# Which of the films with (100) faces has the wanted ionisation energy?

Here the question is which of 11 films with (100) faces reaches an ionisation energy of 5.17 eV, give or take 0.09 eV. The ionisation energy is computed for one candidate at a time, with PBEsol+D3(BJ) in SIESTA. From earlier calculations we already know the mean nearest-neighbour distance of every candidate, as the following table shows.

```
candidate,crystal structure,film,mean nearest-neighbour distance (Å)
LaGaO3(100),–,"8 Å, O at the surface",2.030
La3Ga3S2O7(100),–,"8 Å, S at the surface",2.090
Cd2TeSe(100),Pmn2_1,4.4 Å,2.638
ZnCdO2(100),Pmn2_1,8.5 Å,1.994
Zn3SeS2(100),Imm2,9.6 Å,2.314
Si3GeO8(100),Cmmm,9.1 Å,1.753
ZnHgF4(100),Cmmm,10.5 Å,2.076
AlIn2Sb3(100),I-4m2,6.9 Å,2.753
In2PBr(100),Pmn2_1,4.1 Å,2.641
La3Ga3Se2O7(100),–,"8 Å, Se at the surface",2.109
ZnO(100),P4_2/mnm,11.0 Å,1.903
```

Among films with (100) faces, a larger mean nearest-neighbour distance has mostly gone with a lower ionisation energy in earlier results. This guides which candidate to try next.

We start with La3Ga3S2O7(100), which gives 6.35 eV. Because the last result is too high, the next choice is Cd2TeSe(100), a crystal with a larger mean nearest-neighbour distance (2.638 Å). It gives 5.79 eV. The value is too high. AlIn2Sb3(100), whose mean nearest-neighbour distance is larger at 2.753 Å, comes next and gives 4.50 eV. We next take In2PBr(100), whose mean nearest-neighbour distance of 2.641 Å is closest to the linear estimate of 2.693 Å from the last two results. It gives 5.19 eV. That is within the tolerance, so the search ends with this crystal.